### Finding the biaxial strain in the (001) plane at which TaAlPb2O6 (P4/mmm) reaches a target band gap

For TaAlPb2O6 (P4/mmm), the aim is to find the biaxial strain in the (001) plane at which the band gap comes to 1.623 eV, within 0.008 eV, using PBE calculations in SIESTA. Only the settings -1, -0.5, 0, +0.5 and +1 % were available for the runs.

A first run is made at 0 % and gives 1.534 eV. Since the value is too low and one run alone cannot show the direction, a second run follows at -0.5 %, giving 1.577 eV.

A straight line through the last two runs reaches the target at about -1.03 %. The nearest available setting is -1 %, and it gives 1.623 eV. This is within the tolerance, so the search ends here.